### Finding the pressure that gives ZrNbSiGe (Pmm2) a target mean nearest-neighbour distance

Which pressure brings the mean nearest-neighbour distance of ZrNbSiGe (Pmm2) to 2.6253 Å, within 0.0020 Å? The answer is sought with LDA in VASP 6.6.1. Calculations are available only at the following settings: 0, 3, 6 and 12 GPa.

A first calculation at 0 GPa yields 2.6353 Å.
The value so far is too high. Since pressure usually brings the atoms closer together, the next run moves to 3 GPa, which gives 2.6239 Å.
The result is close enough to the target of 2.6253 Å, and the search stops here.
The runs, interpolated, give about 2.63 GPa as the setting for exactly 2.6253 Å.